This search runs through 10 crystals of space group Pmc2_1, one PET-MAD-S 1.6 calculation in UPET at a time, until a mean nearest-neighbour distance of 2.24 Å, within 0.02 Å, turns up. The search can draw on the mean atomic mass, known for all candidates and listed below.

```json
[
  {"candidate": "HfTi3Si4", "mean atomic mass (u)": 54},
  {"candidate": "HfTiSi2", "mean atomic mass (u)": 71},
  {"candidate": "YHfCoNi", "mean atomic mass (u)": 96},
  {"candidate": "Pt2SiGe", "mean atomic mass (u)": 123},
  {"candidate": "Co2AsP", "mean atomic mass (u)": 56},
  {"candidate": "Pd2SiGe", "mean atomic mass (u)": 78},
  {"candidate": "Ni2SiGe", "mean atomic mass (u)": 55},
  {"candidate": "Si2GeC", "mean atomic mass (u)": 35},
  {"candidate": "MgZnTe2", "mean atomic mass (u)": 86},
  {"candidate": "NiPdGe2", "mean atomic mass (u)": 78}
]
```

For crystals of space group Pmc2_1, earlier results link the two properties: where the mean atomic mass is higher, the mean nearest-neighbour distance is mostly larger too. That pattern steers the search.

The first candidate is NiPdGe2, and its mean nearest-neighbour distance comes out at 2.40 Å.

Since the value lies above the target, we choose Co2AsP for its lower mean atomic mass, 56 u. Its result is 2.23 Å.

The result meets the target of 2.24 Å, so this crystal is the answer.